For CsPbBr3 (cubic perovskite), find the biaxial strain in the (001) plane at which the volume per atom comes to 39.360 Å³ within 0.100 Å³. Each run is a calculation with LDA in Quantum ESPRESSO 7.5. Only the following settings are available: -0.75, 0, +0.75 and +1.5 %.

At 0 %, the first run gives 38.527 Å³.
Known from physics: stretching a crystal usually gives it more volume. With the current value too low, the search moves to +1.5 % and obtains 39.562 Å³.
Since the target falls between the values at 0 % and +1.5 %, +0.75 % is tried, giving 39.041 Å³.
As the target of 39.360 Å³ sits between the results of the neighbouring settings +0.75 % and +1.5 % and neither is within the tolerance, no setting fits. +1.5 % is the closer of the two, at 39.562 Å³. Drawing a straight line between the two results, the target would be met at about +1.21 %.